For Sn3Pb3Te5S (Pmmm), the strain along [001] under uniaxial stress giving a volume per atom of 32.28 Å³ within 0.02 Å³ is located by calculations with r2SCAN in the unnamed code. Runs can be performed at -0.75, 0, +0.75 and +1.5 %, and at no other setting.

Starting at 0 %, the calculation returns 32.39 Å³. It is known that stretching a crystal usually gives it more volume. As the value was too high, the search moved to -0.75 %, and the result was 32.28 Å³. This meets the target within the tolerance. In total, two runs were needed.